The search covers 12 crystals that contain boron. Target: a formation energy of -0.445 eV/atom, within 0.040 eV/atom. Each run is one LDA calculation in CP2K 2026.2 for one candidate.

The table below gives the mean atomic mass of all candidates. These values are known beforehand.

```
candidate	mean atomic mass (u)
GaB5P3N3 (Amm2)	22
AlBP2 (Pmma)	25
AlB2P3 (Fmm2)	24
Al3B3PN5 (Amm2)	18
GaB3Sb2AsP (Pm)	56
Al2In2BN5 (R3m)	36
B3SbAs2 (I-4m2)	51
AlBSb2 (P3m1)	70
Al3InBAs5 (R3m)	58
B2SbN3 (P6_3/mcm)	31
AlB7N8 (Imm2)	13
AlBSb2 (R3m)	70
```

In crystals that contain boron, mean atomic mass and formation energy mostly rise together: a higher mean atomic mass goes with a higher formation energy. Earlier results show this, and we use it here.

1. The search begins with AlBSb2 (P3m1), which gives 0.300 eV/atom.
2. Too high. We move to a lower mean atomic mass and pick Al2In2BN5, whose mean atomic mass is 36 u. This gives -0.722 eV/atom.
3. From a straight line through the two most recent points, a mean atomic mass of about 45 u is expected to meet the target. Among those left, B3SbAs2 (51 u) is nearest, and its result is 0.149 eV/atom.

The search ends here without a match. The results so far and the search rule place the wanted mean atomic mass between 36 u and 51 u. No untried candidate falls in that range. The closest result is that of Al2In2BN5, at -0.722 eV/atom.